# On the strain along [100] under uniaxial stress required for a given uniaxial stress of Hf6CN5 (C2/m)

Calculations with PBE, performed in VASP, are used to determine the strain along [100] under uniaxial stress at which Hf6CN5 (C2/m) attains a uniaxial stress of 7.4 GPa, to within 0.8 GPa. The set of settings at which calculations were possible is limited to -1.6, -0.8, +0.8 and +1.6 %.

A first run is made at -1.6 %, giving -8.5 GPa.

At this stage the result is too low. It is known that more stretching needs more tensile stress, and the search therefore moves to -0.8 %. This setting gives -4.1 GPa.

Drawing a straight line through the two most recent results suggests about +1.29 %. The run is therefore made at +1.6 %, the nearest available setting, and yields 7.2 GPa.

Since this agrees with the target of 7.4 GPa to within the tolerance, the search concludes after three runs.